The strain along [010] under uniaxial stress at which Hf5N5O2 (C2/m) has a volume per atom of 11.532 Å³ (tolerance 0.004 Å³) is determined from a series of MACE-MPA-0 calculations with MACE. Calculations are available only at -1.5, -1, -0.5 and 0 %.

An initial calculation at -1 % gives 11.563 Å³.

The result is too high. The next setting, -1.5 %, was taken on the side indicated by the fact that stretching a crystal usually gives it more volume. It gave 11.534 Å³.

The deviation from the target 11.532 Å³ is within the tolerance, so the search stops here.